**Finding the biaxial strain in the (0001) plane at which KSrCO3F (P-6m2) reaches a target minimum direct gap**

Which biaxial strain in the (0001) plane gives KSrCO3F (P-6m2) a minimum direct gap of 3.99 eV, allowing 0.01 eV? The answer comes from calculations with PBE, run in VASP. Runs can only be done at -2, -1, 0, +1 and +2 %. Nothing in between is available.

The first run, at 0 %, gives 4.09 eV. Too high so far, and one run alone gives no direction. At -2 %, the second run yields 4.15 eV. Moving in the opposite direction, to +1 %, gives 4.04 eV. The linear estimate from the last two runs puts the target near +2.4 %. We run at +2 %, the closest setting, and obtain 4.00 eV. This lies within the tolerance, and the search ends.

All runs from this section appear below in the order of calculation.

\begin{tabular}{lr}
\hline
strain (\%) & minimum direct gap (eV) \\
\hline
0 & 4.09 \\
-2 & 4.15 \\
1 & 4.04 \\
2 & 4.00 \\
\hline
\end{tabular}